Here we search for the biaxial strain in the (001) plane that gives CaCoNiGe2 (I-4m2) a mean nearest-neighbour distance of 2.470 Å, within 0.001 Å, using PBEsol in the unnamed plane-wave code. Only the settings -3, -2, -1 and 0 % are available for runs.

A first run at 0 % gives 2.478 Å. Because stretching a crystal usually moves its atoms apart, a value that is too high points to -2 %. That run gives 2.463 Å. Draw a straight line through the last two results: it hits the target near -1.1 %. The nearest setting we can use is -1 %, and it gives 2.470 Å. That is close enough to 2.470 Å, so we stop.